The aim is the pressure that brings the maximum zone-centre phonon frequency without LO shift of MgZnO2 (P3m1) to 578 cm⁻¹ within 5 cm⁻¹. The calculations use PBEsol in VASP. Calculations are available only at 0, 4, 8 and 16 GPa.

A first run at 0 GPa returns 536 cm⁻¹. Starting from an extreme setting, the first run fell short of the target. With one side of the range excluded, 4 GPa was chosen next and gave 564 cm⁻¹.

The direction was correct but the step too small. The run at 16 GPa, beyond the last one, yields 592 cm⁻¹. The linear estimate from the last two runs places the target near 10.0 GPa. We run at 8 GPa, the closest available setting, and obtain 591 cm⁻¹. Between 4 GPa and 8 GPa, two adjacent settings, the result passes through 578 cm⁻¹ without either run falling within the tolerance. The search thus ends without a match. The nearest result, 591 cm⁻¹, belongs to 8 GPa, and interpolation places the target at about 6.1 GPa.